We search 14 crystals that contain zinc for one with a minimum direct gap of 2.61 eV, allowing 0.20 eV either way. Each candidate is calculated on its own, with PBEsol in Quantum ESPRESSO. Earlier calculations give us the formation energy of every candidate, listed here:

```json
[
  {"candidate": "MgZn2SeS2 (Imm2)", "formation energy (eV/atom)": -0.940},
  {"candidate": "ZnPbSe2 (R3m)", "formation energy (eV/atom)": -0.419},
  {"candidate": "Mg3Zn2S5 (Immm)", "formation energy (eV/atom)": -1.110},
  {"candidate": "ZnBe2N2 (P-3m1)", "formation energy (eV/atom)": -0.697},
  {"candidate": "Mg2ZnCdSe4 (Pm)", "formation energy (eV/atom)": -0.896},
  {"candidate": "MgZnAl4O8 (F-43m)", "formation energy (eV/atom)": -2.880},
  {"candidate": "ZnHg2PbTe4 (R3m)", "formation energy (eV/atom)": -0.149},
  {"candidate": "KZnF3 (cubic perovskite)", "formation energy (eV/atom)": -2.562},
  {"candidate": "Zn4TeS3 (Cm)", "formation energy (eV/atom)": -0.656},
  {"candidate": "CaZnTe2 (R-3m)", "formation energy (eV/atom)": -0.810},
  {"candidate": "Zn4SiGeO8 (I-4)", "formation energy (eV/atom)": -1.840},
  {"candidate": "Zn3HgSe4 (Pm)", "formation energy (eV/atom)": -0.525},
  {"candidate": "ZnCd2F6 (Immm)", "formation energy (eV/atom)": -2.155},
  {"candidate": "Zn2BeS3 (P3m1)", "formation energy (eV/atom)": -0.879}
]
```

Earlier results tell us something useful about crystals that contain zinc: when the formation energy is higher, the minimum direct gap is mostly smaller. This guides which candidate we pick. The first candidate is ZnCd2F6, which gives 3.15 eV. That is too high, so next we try a crystal with a higher formation energy: Zn4SiGeO8, whose formation energy is -1.840 eV/atom. It gives 2.42 eV. That is the crystal we wanted. The search ends here.